At which biaxial strain in the (001) plane does the volume per atom of Rb2S (antifluorite) come to 36.09 Å³, within 0.07 Å³? Calculations with PBEsol in SIESTA 5.4.2 give the answer. Keep in mind that runs exist for -3, -2, -1 and 0 % only.

At 0 %, the first run gives 37.54 Å³. At this point the result is too high. It is known that stretching a crystal usually gives it more volume. The search therefore continues with −2 %, and the value becomes 36.59 Å³. A straight line through the last two runs reaches the target at about −3.1 %. The nearest setting available is −3 %, which gives 36.08 Å³. The result lies within the tolerance, and no further runs are needed.

The following table gathers the runs discussed above and keeps the order in which they were made.

```
strain (%)  volume per atom (Å³)
0                          37.54
−2                         36.59
−3                         36.08
```